To determine the strain along [001] under uniaxial stress at which SiGe (Pmma) attains a mean nearest-neighbour distance of 2.402 Å, within 0.001 Å, a series of PBEsol calculations was carried out in GPAW. Calculations are available only at 0, +1.2, +2.4 and +3.6 %, so the search is confined to these settings.

At 0 %, the initial run yields 2.388 Å.

It is known that stretching a crystal usually moves its atoms apart. As the result so far was too low, the search continued with +1.2 %, yielding 2.392 Å.

The straight line connecting the two latest results crosses the target at about +4.2 %, and the nearest available choice, +3.6 %, gives 2.402 Å.

That result falls within the tolerance, which brought the search to an end.